For MgZn2CdTe4 (Cm), the biaxial strain in the (001) plane is sought that brings the strain normal to the plane to -1.0 %, within 0.2 %, using r2SCAN calculations in VASP 6.6.1. The accessible settings are limited to -1.5, -0.75, +0.75 and +1.5 %.

Starting at -1.5 %, the value is 1.5 %.

So far the result is too high. Because a crystal that is stretched in a plane usually gets thinner across it, the search moves to -0.75 %. The result there is 0.8 %.

By a linear estimate the target lies at about +1.18 %. The run at +1.5 %, the nearest setting, gives -1.5 %.

A straight line through the two latest results meets the target near +1.01 %, so the next run uses +0.75 % and gives -0.7 %.

The settings +0.75 % and +1.5 % are neighbours, and the target of -1.0 % falls between their results. Neither is within tolerance. The best available is +0.75 %, with -0.7 %. Interpolation between the two suggests about +1.03 %.